The transverse speed of sound of crystals that contain nitrogen: a search for a wanted value

Here we search 13 crystals that contain nitrogen for a transverse speed of sound of 2.871 km/s, allowing 0.040 km/s. The calculations use SevenNet-0 in SevenNet and treat one candidate at a time. We already know the mean atomic mass of each crystal, and the table gives these values.

| candidate | mean atomic mass (u) |
|---|---|
| Si2PbN4 (I-42d) | 45.6 |
| ZnGeN2 (R3m) | 41.5 |
| ScAl2InN4 (P-42m) | 33.7 |
| HfTiCN (P4/mmm) | 63.1 |
| CrMoN2 (P3m1) | 44.0 |
| HfTi2N3 (I4/mmm) | 52.7 |
| Zr3HfN4 (P4/mmm) | 63.5 |
| ZrHf3N4 (Pm-3m) | 85.3 |
| Zn2GaNO2 (Cmc2_1) | 41.1 |
| Ca2MgAsN (P4/mmm) | 38.7 |
| Sc3InN4 (R-3m) | 38.2 |
| Sc5InN6 (C2/m) | 35.3 |
| TaNb3C2N2 (C2/m) | 64.0 |

In earlier results for crystals that contain nitrogen, crystals whose mean atomic mass is higher mostly have a transverse speed of sound that is lower. This gives us a reasonable order in which to try the candidates.

1. We start the search with CrMoN2 and obtain 2.958 km/s.
2. We are above the target, and a crystal with a higher mean atomic mass comes next: Si2PbN4, at 45.6 u. Its result is 3.016 km/s.
3. Against our rule of thumb, Si2PbN4 takes us away from the target. Other factors besides the mean atomic mass must matter, and we proceed with the search. We are above the target, and a crystal with a higher mean atomic mass comes next: HfTiCN, at 63.1 u. Its result is 3.917 km/s.
4. This result for HfTiCN lies further from the target, which the rule of thumb did not predict. So the mean atomic mass is only part of the picture, and we carry on. Since the value is too high, the next candidate should have a higher mean atomic mass. We take ZrHf3N4, with 85.3 u, which gives 2.847 km/s.

That matches the target of 2.871 km/s, so this is the crystal we wanted, and the search is complete after four runs.